The maximum atomic spin moment of films that contain tin and the search for a wanted value

Among 11 films that contain tin, the task is to identify a crystal whose maximum atomic spin moment equals 3.9 μB within 0.1 μB. Each candidate in turn is calculated with PBEsol in SIESTA.

For each candidate, the density of states near the Fermi level is already known from earlier calculations. These values are listed below.

```
candidate      crystal structure                     film  DOS within 0.2 eV of the Fermi level (states/eV per atom)
FeRu2Sn(110)             Heusler                    8.7 Å                                                       1.03
MnNi2Sn(110)             Heusler                    8.4 Å                                                       0.62
ZrCo2Sn(110)             Heusler                    6.6 Å                                                       0.78
Fe3Sn(0001)             P6_3/mmc                    8.5 Å                                                       0.81
CoSn(10-10)               P6/mmm                    6.0 Å                                                       1.15
TiCo2Sn(110)             Heusler                    4.2 Å                                                       0.91
Ti6SnPb(0001)                  –  10 Å, Sn at the surface                                                       1.30
MnCoSn(11-20)           P6_3/mmc                    8.6 Å                                                       0.80
MnCoSn2(110)             Heusler                    4.4 Å                                                       0.89
CrWSn4(0001)                   –   10 Å, W at the surface                                                       0.69
CrSn2(0001)                    –  10 Å, Cr at the surface                                                       0.77
```

The choice was guided by a trend seen in earlier results for films that contain tin, namely that a higher density of states near the Fermi level mostly comes with a smaller maximum atomic spin moment.

The search begins with FeRu2Sn(110), for which the calculation gives 3.1 μB. The value falls short of the target, and the search therefore moves to a lower density of states near the Fermi level. For TiCo2Sn(110), with a density of states near the Fermi level of 0.91 states/eV per atom, the result is 0.0 μB. The calculation for TiCo2Sn(110) departs from the expected trend and moves away from the target. This indicates that other factors besides the density of states near the Fermi level play a part. The search continues with the remaining candidates. With the result too low, MnNi2Sn(110) is chosen next for its lower density of states near the Fermi level of 0.62 states/eV per atom. It gives 3.9 μB. Since this lies within the tolerance, the crystal in question is the one sought, and the search stops after three runs.